The question here is which of 15 films that contain sulfur has an electron affinity of 4.00 eV, within 0.20 eV. We calculate the electron affinity one candidate at a time, with r2SCAN in GPAW. Structure relaxation was done in an earlier step, using PBE.

Each candidate's band gap is known from previous calculations and is listed below.

```
candidate      crystal structure                     film  band gap (eV)
MgS(001)                       –  10 Å, Mg at the surface           3.59
RbKS(111)                      –    9 Å, K at the surface           2.33
RbNaS(111)                     –   9 Å, Na at the surface           2.09
HfTiS4(010)                   Pc                    6.2 Å           1.52
BeS(110)             zinc blende                    5.2 Å           2.69
GaInS3(010)                   Cm                    7.7 Å           2.31
HgS(10-10)              wurtzite                    3.7 Å           1.18
MgZnS2(001)                    –  10 Å, Zn at the surface           0.75
PdPtS2(100)                    –    9 Å, S at the surface           0.38
CaMgS2(001)                    –  10 Å, Ca at the surface           3.10
ScCuS2(11-20)               P3m1                    5.6 Å           1.18
CsRbS(111)                     –   9 Å, Cs at the surface           1.97
MgCdS2(001)                    –  10 Å, Cd at the surface           0.75
Zn2SeS(11-20)               P3m1                    3.9 Å           3.37
Cu2SnS3(010)                  Cc                    5.8 Å           0.23
```

For films that contain sulfur, earlier calculations suggest that as band gap rises, electron affinity tends to fall. The choice of the next candidate follows this trend.

We start with GaInS3(010), which gives 4.30 eV.

We need to come down, so we try BeS(110), whose band gap of 2.69 eV is larger. The calculation gives 4.10 eV.

That matches 4.00 eV within the tolerance, so this crystal is the one, found after two runs.